# Which of the films with (11-20) faces that contain nitrogen has the work function we need

The question was which of these 10 films with (11-20) faces that contain nitrogen reaches a work function of 3.58 eV, give or take 0.10 eV. I worked through them one by one with PBEsol in VASP.

Here is the mean nearest-neighbour distance for each candidate, taken from earlier calculations:

\begin{tabular}{lrrr}
\hline
candidate & crystal structure & film & mean nearest-neighbour distance (Å) \\
\hline
HfWN2(11-20) & P-6m2 & 5.8 Å & 2.0812 \\
Ti4CN3(11-20) & R-3m & 4.5 Å & 2.0506 \\
CrMoCN(11-20) & P3m1 & 4.2 Å & 1.9482 \\
Ru2N(11-20) & R-3m & 4.1 Å & 1.8516 \\
TaNb3N4(11-20) & P-6m2 & 4.4 Å & 2.0238 \\
Al2Ga4As3N3(11-20) & – & 8 Å, N at the surface & 1.9672 \\
ZrHfCN(11-20) & P3m1 & 9.6 Å & 2.1812 \\
BaCaN(11-20) & – & 7 Å, Ba at the surface & 2.3210 \\
Na3N(11-20) & P6/mmm & 8.9 Å & 2.3655 \\
NbVCN(11-20) & P3m1 & 5.8 Å & 1.9838 \\
\hline
\end{tabular}

For films with (11-20) faces that contain nitrogen, previous results suggest that a larger mean nearest-neighbour distance tends to mean a smaller work function, and I picked candidates accordingly.

The first crystal I calculated was Na3N(11-20), which gave 2.28 eV. That was too low. I tried ZrHfCN(11-20) next, with a mean nearest-neighbour distance of 2.1812 Å, which is smaller, and found 3.55 eV. That makes this the crystal I was after, matching 3.58 eV closely enough.